# Finding the strain along [0001] under uniaxial stress that gives CdTe (wurtzite) the wanted uniaxial stress

In this exercise, the strain along [0001] under uniaxial stress is varied until the uniaxial stress of CdTe (wurtzite) lies within 0.1 GPa of 0.4 GPa. The uniaxial stress is calculated with optB88-vdW in CP2K. You may choose from -1, -0.5, +0.5 and +1 %, and no other settings are possible.

A first calculation at −1 % yields −0.5 GPa. So far the result is too low, and it is known that more stretching needs more tensile stress. The search therefore continues with +0.5 % and obtains 0.2 GPa. Next, a linear estimate from the last two runs gives about +0.93 %, so the run is made at +1 %. It gives 0.5 GPa. The target of 0.4 GPa is now met within the tolerance, and the search is complete.

In the table that follows, the runs described above are given in the same order as they were run.

```
strain (%)  uniaxial stress (GPa)
−1                           −0.5
0.5                           0.2
1                             0.5
```